The aim is to find the biaxial strain in the (001) plane that brings the mean nearest-neighbour distance of TiInNi2 (Heusler) to 2.6524 Å, within a tolerance of 0.0005 Å. The calculations are carried out with MACE-MPA-0 in MACE. No settings other than -0.75, 0, +0.75 and +1.5 % could be computed in this series.

Starting at 0 %, the calculation yielded 2.6535 Å. It is known that stretching a crystal usually moves its atoms apart. As the present value is too high, the search moved to -0.75 %, which gave 2.6512 Å. The target of 2.6524 Å is bracketed by the results for -0.75 % and 0 %, which are neighbours among the available settings. Both miss the tolerance, so no setting is accepted. The result for 0 % is the closest, at 2.6535 Å. By linear interpolation the target would be reached at about -0.36 %.